### Search over biaxial strain in the (010) plane for a target minimum direct gap of Nb2O5 (Pbam)

Search over biaxial strain in the (010) plane for Nb2O5 (Pbam). Target minimum direct gap: 2.530 eV within 0.007 eV. Each run is a PBE calculation in VASP. The choice is limited to -0.75, 0, +0.75 and +1.5 %. Runs at other settings are not possible.

At 0 %, the first calculation gives 2.550 eV. This is too high. One run does not show which way to go, so a second run is made at -0.75 %. It gives 2.592 eV. That step went the wrong way. Turning back to +1.5 % gives 2.477 eV. Drawing a straight line through the two latest runs points to about +0.46 %. So the next run is at +0.75 %, which gives 2.513 eV. Result: no available setting fits. The target of 2.530 eV falls between 0 % and +0.75 %. Neither result is within the tolerance. Best result: +0.75 %, with 2.513 eV. A straight line between the two would hit the target near +0.41 %.